This search covers 16 crystals of space group Cmmm, and the aim is a mean nearest-neighbour distance of 2.69 Å within 0.04 Å. Candidates are calculated one by one with LAK in VASP 6.6.1. The table below lists the mean atomic mass, already known, for each candidate.

<table>
<tr><th>candidate</th><th>mean atomic mass (u)</th></tr>
<tr><td>Ta3Ga</td><td>153.1</td></tr>
<tr><td>IrRu3O8</td><td>52.0</td></tr>
<tr><td>TiTaSi2</td><td>71.2</td></tr>
<tr><td>Al4Sb3As</td><td>68.5</td></tr>
<tr><td>Mg3ZnO4</td><td>25.3</td></tr>
<tr><td>WMoSi2Ge2</td><td>80.2</td></tr>
<tr><td>TiGeO4</td><td>30.7</td></tr>
<tr><td>ZrTiSi2</td><td>48.8</td></tr>
<tr><td>ZrSiO4</td><td>30.6</td></tr>
<tr><td>V4CN3</td><td>32.2</td></tr>
<tr><td>Ta3NbC4</td><td>85.5</td></tr>
<tr><td>TiNbSi2</td><td>49.2</td></tr>
<tr><td>HfSi</td><td>103.3</td></tr>
<tr><td>NbCo2Mo</td><td>76.7</td></tr>
<tr><td>TiVSi2</td><td>38.7</td></tr>
<tr><td>TaNb2VO8</td><td>45.5</td></tr>
</table>

The choice draws on earlier results for crystals of space group Cmmm: those with a higher mean atomic mass mostly show a larger mean nearest-neighbour distance.

1. Starting with TaNb2VO8, the calculation gives 2.01 Å.
2. Too low. Next comes HfSi, whose mean atomic mass is higher, at 103.3 u, and its result is 2.71 Å.

Thus the crystal being looked for is found after two runs.